## Biaxial strain in the (0001) plane as a means of setting the strain normal to the plane of NbN (NiAs type)

The aim here is to find the biaxial strain in the (0001) plane for which NbN (NiAs type) has a strain normal to the plane of -0.3 %, within 0.1 %, using PET-MAD-S 1.6 calculations in UPET. Runs are limited to -2.4, -1.2, +1.2 and +2.4 %, and no intermediate settings are available.

The initial calculation at -2.4 % yields 0.4 %.

So far the value is too high. It is known that a crystal that is stretched in a plane usually gets thinner across it. The search therefore moves to -1.2 %, which gives 0.2 %.

The last step went the right way but not far enough, so the next run is at +1.2 %, further on. It gives -0.3 %.

The result is within the tolerance of the target value, so no further runs are needed.